### A screen of crystals of three elements for a chosen maximum zone-centre phonon frequency without LO shift

Calculations with SevenNet-0 in SevenNet, performed for one candidate at a time, were used to find which of 15 crystals of three elements has a maximum zone-centre phonon frequency without LO shift of 783.32 cm⁻¹, within 30.00 cm⁻¹.

The table below lists the known mean atomic mass of each candidate.

```
candidate          mean atomic mass (u)
SnCO4 (C2/m)                         32
TiVCo2 (Pmm2)                        54
Cd7HgSe8 (Cm)                       101
Co2PdSi6 (I4/mmm)                    44
Cr2PCl (P-4m2)                       43
Hf2TiO6 (Immm)                       56
TaPO4 (Cmmm)                         46
NiAu2Sn3 (R-3c)                     135
ZrHfN2 (P4/nmm)                      74
Al2SeO2 (I4/mmm)                     33
ScInN2 (P4/nmm)                      47
Ti3WSi8 (Amm2)                       46
Ir4Si3Ge (Pmc2_1)                   116
LuNbO4 (P-4m2)                       55
Si5Ge2Pb (R3m)                       62
```

Among crystals of three elements, a higher mean atomic mass has mostly gone with a lower maximum zone-centre phonon frequency without LO shift in earlier results. The search was guided by this relation.

For Ti3WSi8, the first candidate, the calculated maximum zone-centre phonon frequency without LO shift is 376.64 cm⁻¹.

Next, SnCO4 was chosen for its lower mean atomic mass of 32 u, since the previous value was too low. It yields 1078.37 cm⁻¹.

With the value above the target, we turned to Co2PdSi6, whose mean atomic mass is higher at 44 u, giving 381.63 cm⁻¹.

Following the linear estimate of about 37 u for the mean atomic mass, the next candidate was Al2SeO2 (33 u), which yields 712.88 cm⁻¹.

With the results in hand and the search rule applied, the wanted crystal is expected to have a mean atomic mass between 32 u and 33 u. Among the candidates not yet tried, none lies in that range, and the search therefore ends here. The closest value was found for Al2SeO2, namely 712.88 cm⁻¹.